Which of 10 crystals of space group R-3m has a band gap of 0.193 eV, within 0.030 eV? We calculate the band gap for one candidate at a time with PBEsol in PySCF 2.15.1. The calculations start from structures that had already been relaxed with PBE. The mean atomic mass of each candidate is already known and is listed below.

```
candidate  mean atomic mass (u)
Li7Ag2N3                   25.5
Pb2SeS                    131.4
AlAg                       67.4
GeSn                       95.7
Ge2SeS                     64.1
SiGe3                      61.5
Sb                        121.8
K5BrCl4                    41.7
AlP                        29.0
Bi                        209.0
```

Within crystals of space group R-3m, earlier results show the mean atomic masses and band gaps mostly moving in opposite directions, with a higher mean atomic mass usually meaning a smaller band gap. This is what guides our choice.

We start with Li7Ag2N3, which gives 0.607 eV.

The value is too high. K5BrCl4 has a higher mean atomic mass, namely 41.7 u, so it comes next, giving 4.294 eV.

The result for K5BrCl4 moved away from the target, against the rule of thumb, so the mean atomic mass is not all that counts. We carry on with the search. To bring the result down, we choose Bi, whose mean atomic mass is higher at 209.0 u. The calculation gives 0.000 eV.

Too low, so we move to a lower mean atomic mass and try Pb2SeS (131.4 u). Its result is 0.203 eV.

This crystal meets the target of 0.193 eV within the tolerance, which ends the search after four runs.